This section searches for the share of As replaced by Bi that gives CsAsF6 (R-3) a lattice parameter c of 8.126 Å, with a tolerance of 0.010 Å. All runs use r2SCAN, as implemented in VASP 6.6.1. Calculations are available only at 0, 33.3, 66.7 and 100 %.

The search begins at 0 %, with a result of 7.877 Å. Settings on only one side remain after the first run, at an extreme setting, returned a value that is too low. Running 66.7 % next gives 8.063 Å.

A straight line through the last two runs reaches the target at about 89 %. The nearest available setting is 100 %, which gives 8.127 Å. This meets the target of 8.126 Å within the tolerance, and no further runs are needed.